Task: find the biaxial strain in the (110) plane at which the in-plane stress of Ta5Si3 (I4/mcm) reaches 1.82 GPa, within 0.40 GPa. Calculations with PET-MAD-S 1.6 in UPET. Runs are available only at -1, -0.5, +0.5 and +1 %.

First run at -1 % gives -4.27 GPa. Because more stretching needs more tensile stress, a value that is too low calls for a step toward +0.5 %. Run at +0.5 %: 1.88 GPa. That meets the tolerance. No further runs needed. Exactly 1.82 GPa would lie near +0.485 %, interpolating between the runs.